Screening crystals of space group C2/m that contain oxygen for a target minimum direct gap

The question is which of 12 crystals of space group C2/m that contain oxygen has a minimum direct gap of 5.54 eV, to within 0.10 eV. The minimum direct gap is calculated for one candidate at a time with HSE06 in VASP 6.6.1. The crystal structures had been relaxed beforehand with PBEsol.

Known values of mean atomic mass for all candidates:

| candidate | mean atomic mass (u) |
|---|---|
| HfGe3O8 | 43.70 |
| Bi4PBrO4 | 101.08 |
| YIn2Cu3O6 | 50.43 |
| Ba2LaTaO6 | 69.05 |
| Li5TaO5 | 26.88 |
| NaCuO2 | 29.63 |
| Mg3ZnO4 | 25.29 |
| NbCoO4 | 35.97 |
| SiSn3O8 | 42.68 |
| Sn2OF5 | 43.55 |
| Si3SnO8 | 27.58 |
| LaCO | 55.64 |

For crystals of space group C2/m that contain oxygen, earlier data show a smaller minimum direct gap mostly accompanying a higher mean atomic mass. That trend informs which candidate comes next.

1. Starting with NbCoO4: 3.33 eV.
2. Below target, hence a candidate with a lower mean atomic mass: Mg3ZnO4, with 25.29 u, giving 5.57 eV.

This is the crystal we were looking for, so the search stops here.